The search ran over 10 germanium-doped crystals that contain oxygen, looking for a gap between filled and empty levels of 4.7 eV within 0.2 eV. Candidates were calculated one after another with PBEsol in VASP. The table below gave the distance to the site's neighbours for every candidate, taken from earlier calculations.

```
candidate  crystal structure                      defect  mean distance to neighbours (Å)
In2Si2O7                C2/m  Ge-doped, cell of 33 atoms                           1.7440
GaNO4                    I-4  Ge-doped, cell of 24 atoms                           1.7999
GaHO2                 Pmn2_1  Ge-doped, cell of 32 atoms                           2.0582
AlInCdO4                 R3m  Ge-doped, cell of 28 atoms                           1.8823
ScZnInO4                 R3m  Ge-doped, cell of 28 atoms                           2.0084
HfSiSn2O8               Cmm2  Ge-doped, cell of 48 atoms                           1.9496
HfSiO4              I4_1/amd  Ge-doped, cell of 36 atoms                           2.1052
CO2                   P3_121  Ge-doped, cell of 27 atoms                           1.7287
ZrHfSi2O8              I-4m2  Ge-doped, cell of 36 atoms                           1.7319
In2O3                   R-3c  Ge-doped, cell of 30 atoms                           1.9786
```

For germanium-doped crystals that contain oxygen, earlier results suggested that when the distance to the site's neighbours was larger, the gap between filled and empty levels was mostly smaller. That steered the choice.

1. The search began with Ge-doped ScZnInO4, at 0.0 eV.
2. That was too low, so the next crystal had a smaller distance to the site's neighbours. It was Ge-doped CO2, with 1.7287 Å, and it gave 5.2 eV.
3. A straight line through the last two results put the target at a distance to the site's neighbours of about 1.7556 Å. Of the crystals left, Ge-doped In2Si2O7 came nearest, with 1.7440 Å, and it gave 2.7 eV.
4. To bring the value up, the next pick had a smaller distance to the site's neighbours. It was Ge-doped ZrHfSi2O8, whose distance to the site's neighbours was 1.7319 Å, and the result was 4.7 eV.

So this crystal was the one, and the search ended.